A target product of resistivity and mean free path among crystals of two elements

Among 13 crystals of two elements, we look for one whose product of resistivity and mean free path is 8.13 ×10⁻¹⁶ Ω m², to within 0.30 ×10⁻¹⁶ Ω m². Each candidate is calculated in turn with PBE, using VASP. Earlier calculations give the volume per atom of every candidate. These values are collected in the following table.

| candidate | structure | volume per atom (Å³) |
|---|---|---|
| Au3W | Fm-3m | 17.288 |
| RuRe | P-6m2 | 14.365 |
| Ni3Pd | P-6m2 | 12.241 |
| NbAs | NiAs type | 17.668 |
| TaW | CsCl type | 17.056 |
| TaV | Cmme | 15.999 |
| LiMg | P4/mmm | 20.180 |
| NiRu | P4/mmm | 12.380 |
| Zr3Ti | Imm2 | 21.928 |
| CoCu | I4_1/amd | 11.411 |
| ZrP2 | P6/mmm | 16.462 |
| AlAg3 | Cu3Au type | 17.137 |
| In2Pt | antifluorite | 22.647 |

Among crystals of two elements, a larger volume per atom has mostly gone together with a larger product of resistivity and mean free path in earlier results, and the search makes use of this.

1. For In2Pt, the first candidate, the calculation gives a product of resistivity and mean free path of 9.77 ×10⁻¹⁶ Ω m².
2. The result lies above the target. We therefore turn to a crystal with a smaller volume per atom, namely Zr3Ti (21.928 Å³), and obtain 13.37 ×10⁻¹⁶ Ω m².
3. Contrary to the rule of thumb, Zr3Ti lies further from the target. Evidently the volume per atom is not the whole story, and we continue. Since the value is too high, the next candidate is NbAs, with a smaller volume per atom of 17.668 Å³. Its result is 25.73 ×10⁻¹⁶ Ω m².
4. With NbAs the value moved the wrong way. The volume per atom guides the search, but it does not decide everything, and we carry on. Since the value is too high, the next candidate is CoCu, with a smaller volume per atom of 11.411 Å³. Its result is 8.02 ×10⁻¹⁶ Ω m².

This crystal is therefore the one we were looking for.